# Searching crystals of space group P3m1 for a given mean nearest-neighbour distance

Among 9 crystals of space group P3m1, I looked for one with a mean nearest-neighbour distance of 2.49 Å to within 0.02 Å, running PET-MAD-S 1.6 in UPET on one candidate after the other.

The table below gives the known mean atomic mass of each candidate.

| candidate | mean atomic mass (u) |
|---|---|
| GaBBi2 | 124.6 |
| LaAlGaSb3 | 100.1 |
| Si2Ge5Sn | 67.3 |
| NbVBC | 41.7 |
| ZrTaWC3 | 82.0 |
| TaWN | 126.3 |
| AlB2P3 | 23.6 |
| CrWTeO9 | 42.3 |
| Hf2TaSi3C6 | 57.9 |

For crystals of space group P3m1, earlier results link a higher mean atomic mass to a larger mean nearest-neighbour distance in most cases. This is used to pick the next candidate.

1. Starting with Hf2TaSi3C6, the calculated mean nearest-neighbour distance is 1.97 Å.
2. That is too low, so the next pick has a higher mean atomic mass: GaBBi2, with 124.6 u. It gives 2.49 Å.

The value is acceptably close to 2.49 Å, which makes this crystal the answer.